## Crystals that contain niobium: selection by density

The aim is to find which of 11 crystals that contain niobium has a density of 5.69 g/cm³, within 0.20 g/cm³. The density is calculated with PBEsol in VASP, one candidate at a time.

Each candidate's mean atomic mass is known beforehand and appears in the following table.

| candidate | structure | mean atomic mass (u) |
|---|---|---|
| NbAl10W | P312 | 46 |
| NbHg6 | Fm-3m | 185 |
| Nb2Cd2O7 | Fd-3m | 48 |
| Zr2NbSiO8 | I-4 | 36 |
| TaNb2GeO8 | Pmm2 | 47 |
| Sr2TiNbO6 | I4/m | 41 |
| ZrNb3Si4 | Pmm2 | 60 |
| Nb4C3N2 | C2/m | 48 |
| Cs4NbGaCl12 | R-3m | 62 |
| Ta2Nb3C5 | R-3m | 70 |
| NbAuP2 | R-3m | 88 |

Earlier results for crystals that contain niobium indicate that the mean atomic mass and the density mostly rise together. Candidates with a higher mean atomic mass are therefore expected to have a higher density. The search begins with NbAuP2, and the calculation gives 9.05 g/cm³. Since the result is above the target, a crystal with a lower mean atomic mass is chosen next. This is Sr2TiNbO6, whose mean atomic mass is 41 u, and its result is 5.54 g/cm³. That result is within the tolerance, so this is the crystal that was sought.